### Finding the share of Pt replaced by Pd at which Pt2SiGe (Pmc2_1) reaches a target lattice parameter b

We look for the share of Pt replaced by Pd at which Pt2SiGe (Pmc2_1) has a lattice parameter b of 6.0687 Å. A difference of 0.0070 Å is allowed. The runs use PBEsol in VASP. We can only run the calculation at 0, 25, 50, 75 and 100 %. No other settings are available.

We start at 0 %. The result is 6.0188 Å.

The first run already sat at an end of the range and came out too low. So the search can only move in one direction. We try 25 % next. It gives 6.0428 Å.

By a straight line through the last two runs, the target lies near 52 %. The nearest setting is 50 %. It yields 6.0717 Å.

That is within the tolerance, so the search stops here.